## The mean nearest-neighbour distance of crystals that contain cobalt and a search for a set value

There are 12 crystals that contain cobalt to choose from. We want one with a mean nearest-neighbour distance of 1.9582 Å, give or take 0.0300 Å. We calculate one candidate at a time with WC in SIESTA.

The table below gives the known mean atomic mass of every candidate.

| candidate | structure | mean atomic mass (u) |
|---|---|---|
| La2MnCoO6 | R-3 | 48.8 |
| CoSi | P4/mmm | 43.5 |
| CoCu2SnS4 | Fmm2 | 54.1 |
| ZrHfCo4SiGe3 | Amm2 | 75.1 |
| CoCu5Ag2 | P3m1 | 74.1 |
| CoAg | P4/mmm | 83.4 |
| BeCo3O4 | I-42m | 31.2 |
| Li2HfCoP2 | P-4m2 | 52.2 |
| CoNi3B4 | Pm | 34.8 |
| MnFeCo3Pd3 | R-3m | 75.9 |
| ZrCo6Ge6 | P6/mmm | 67.7 |
| LaCo3Si2 | P6/mmm | 62.0 |

I used a trend from earlier results for crystals that contain cobalt. In these, a higher mean atomic mass mostly comes with a larger mean nearest-neighbour distance.

We start with ZrCo6Ge6. The result is 2.4437 Å. That value is too high. We move to a lower mean atomic mass and take CoNi3B4, whose mean atomic mass is 34.8 u. The result is 1.9513 Å. The value is close enough to 1.9582 Å. This crystal is the answer.